**Control of mean nearest-neighbour distance in GaAlAs2 (P-4m2) by biaxial strain in the (001) plane**

Using PET-OMAD-S in UPET, runs at several settings of the biaxial strain in the (001) plane are made until the mean nearest-neighbour distance of GaAlAs2 (P-4m2) lies within 0.0008 Å of 2.4464 Å. The available settings are limited to -1.5, -1, -0.5 and 0 %.

The first run, at −0.5 %, gives 2.4529 Å. So far the value is too high. The next setting, −1.5 %, is chosen on the side indicated by the fact that stretching a crystal usually moves its atoms apart, and it gives 2.4445 Å. The target lies between the results at −1.5 % and −0.5 %, so the next run is at −1 %, between the two. It gives 2.4487 Å. The results for −1.5 % and −1 %, two neighbouring settings, lie on either side of 2.4464 Å and both miss the tolerance. The best available setting is −1.5 %, giving 2.4445 Å. By linear interpolation, the target corresponds to approximately −1.27 %.